Worked exercise: from a list of 11 crystals that contain arsenic, identify one with a minimum optical phonon frequency of 99 cm⁻¹, give or take 3 cm⁻¹. The calculations use SevenNet-0 in SevenNet 0.13.0 and are done one by one.

For each candidate the bulk modulus has been calculated before, and the values are listed in the table.

```json
[
  {"candidate": "GaInAsN (I2_12_12_1)", "bulk modulus (GPa)": 62.06},
  {"candidate": "Na2CdFeAs2 (P-4m2)", "bulk modulus (GPa)": 23.71},
  {"candidate": "In6Sb2AsP3 (Pm)", "bulk modulus (GPa)": 42.40},
  {"candidate": "MnCoAs2 (Pmn2_1)", "bulk modulus (GPa)": 120.93},
  {"candidate": "Al2Ga3Sb2As3 (I-4m2)", "bulk modulus (GPa)": 50.37},
  {"candidate": "Al3BAs2P2 (Pm)", "bulk modulus (GPa)": 81.93},
  {"candidate": "Al5As4P (I-4)", "bulk modulus (GPa)": 75.37},
  {"candidate": "In6AsP5 (C222)", "bulk modulus (GPa)": 55.74},
  {"candidate": "Al2GaAsP2 (Cm)", "bulk modulus (GPa)": 77.00},
  {"candidate": "Co2As2PCl (P2_1)", "bulk modulus (GPa)": 92.93},
  {"candidate": "GaIn2Sb2As (P3m1)", "bulk modulus (GPa)": 38.77}
]
```

Earlier results for crystals that contain arsenic show that those with a higher bulk modulus mostly have a higher minimum optical phonon frequency. We use this to guide the choice.

Take Al3BAs2P2 first. Its calculated minimum optical phonon frequency is 78 cm⁻¹. Since the value is too low, we choose Co2As2PCl, with a higher bulk modulus of 92.93 GPa, and obtain 82 cm⁻¹. That is too low, so we turn to a crystal with a higher bulk modulus: MnCoAs2, whose bulk modulus is 120.93 GPa. It gives 101 cm⁻¹. This crystal is therefore the one we wanted, found after three runs.